**Dependence of the density of Ti3V2Ge3 (P6_3/mcm) on strain along [0001] under uniaxial stress**

The aim is to find the strain along [0001] under uniaxial stress at which the density of Ti3V2Ge3 (P6_3/mcm) reaches 6.22 g/cm³, within 0.01 g/cm³. This is determined with PBE calculations in CP2K. Runs are available at -1.6, -0.8, 0, +0.8 and +1.6 % and at no intermediate or further settings.

The run at 0 % is the first and gives 6.29 g/cm³.

Because stretching a crystal usually lowers its density, a value that is too high indicates which side to search. The next setting was +1.6 %, and the result was 6.21 g/cm³.

Since this is close enough to 6.22 g/cm³, the search is complete.